Runs with PBEsol in Quantum ESPRESSO determine at which share of Li replaced by Cs the Young's modulus of LiF (rock salt) comes to 32 GPa, within 1 GPa. Calculations are available only at 0, 25, 75 and 100 %.

Starting at 100 %, the result is 28 GPa. With the value of the first run too low at the extreme setting, the search can proceed in one direction only. It continues with 75 %, giving 31 GPa. The result meets the target of 32 GPa within tolerance, so the search stops here, after two runs.